**ZnTe (zinc blende): finding the share of Te replaced by S that gives the wanted maximum zone-centre vibration frequency**

This search looks for the share of Te replaced by S giving ZnTe (zinc blende) a maximum zone-centre vibration frequency of 289.8 cm⁻¹, with a tolerance of 7.0 cm⁻¹. Each run is a PBEsol calculation in VASP 6.6.1. We can run at 0, 25, 50, 75 and 100 % and at no other settings.

At 25 % the calculation returns 261.0 cm⁻¹.

Too low so far. A second run at 75 % is needed to see which way to move. Result: 290.6 cm⁻¹. That is within the tolerance of the target, so the search stops here after two runs.